Among 10 crystals of four elements, we want one with a minimum direct gap of 1.03 eV, accepting a deviation of up to 0.09 eV. The candidates are run one by one with PBE in VASP. The table below lists the volume per atom of each candidate, taken from earlier calculations.

```
candidate,structure,volume per atom (Å³)
ScZr2TaO8,I-4,11.355
KLiTe2H2,Pm,28.933
LiPC2O6,R32,10.257
Ge2Bi2Te3S2,Cm,32.197
Al2GaInN4,P-4m2,12.130
Li2TaAsO6,R-3,9.894
CsTlHBr,P4mm,39.191
Ba3ZrTi2O9,Cmmm,13.811
BaCaMg2O4,P4/mmm,14.610
BaHgPbSe3,P-6,42.879
```

A useful guide comes from earlier results for crystals of four elements: where the volume per atom is larger, the minimum direct gap is mostly smaller.

1. For the first candidate, KLiTe2H2, the result is 2.31 eV.
2. The result is above the target, which points to a crystal with a larger volume per atom. Next is BaHgPbSe3 (42.879 Å³), giving 1.06 eV.

That matches the target of 1.03 eV within the tolerance, and the search ends after two runs.